For PbSe (single layer), we look for the share of Se replaced by S that gives a lattice parameter a of 4.268 Å (within 0.007 Å). Calculations with PBEsol in GPAW will tell us. Keep in mind that we cannot pick any setting we like. Runs exist for 0, 37.5, 50, 87.5 and 100 % and nothing else.

Run one, at 0 %, gives 4.320 Å.

The first run sat at the edge of the available settings. Its result was too high, so every remaining candidate lies on one side. We try 37.5 % and get 4.266 Å. This is close enough to the target of 4.268 Å. We stop here.